# Biaxial strain in the (001) plane needed for a given minimum direct gap in Mg3ZnO4 (Pm-3m)

Mg3ZnO4 (Pm-3m): the biaxial strain in the (001) plane that gives a minimum direct gap of 3.336 eV within 0.020 eV is sought. Each run uses LDA in CP2K. Only -1.6, -0.8, 0, +0.8 and +1.6 % are open for calculation.

At 0 % the result is 3.439 eV. Too high, and the direction is not yet known. Second run at +1.6 %: 3.227 eV. A straight line through the last two runs reaches the target near +0.78 %. Nearest available setting +0.8 % gives 3.332 eV. This result is close enough to 3.336 eV, and the search ends.